**Biaxial strain in the (0001) plane and the mean nearest-neighbour distance of GaInP2 (P3m1)**

The task is to find the biaxial strain in the (0001) plane that brings the mean nearest-neighbour distance of GaInP2 (P3m1) to 2.4963 Å. A deviation of up to 0.0009 Å is accepted. We use GFN1-xTB in tblite 0.8.0. The calculations can be done at 0, +1.5, +3 and +4.5 % only.

We start at 0 %. The result is 2.4779 Å. The value so far is too low. It is known that stretching a crystal usually moves its atoms apart. The next run therefore used +3 % and gave 2.4939 Å. The value moved the right way but has not reached the target. We continue to +4.5 %. It yields 2.4983 Å. Two neighbouring settings, +3 % and +4.5 %, bracket the target of 2.4963 Å. Their results both fall outside the tolerance. No other settings lie between them. The best is +4.5 %, with 2.4983 Å. Interpolating in a straight line gives about +3.8 %.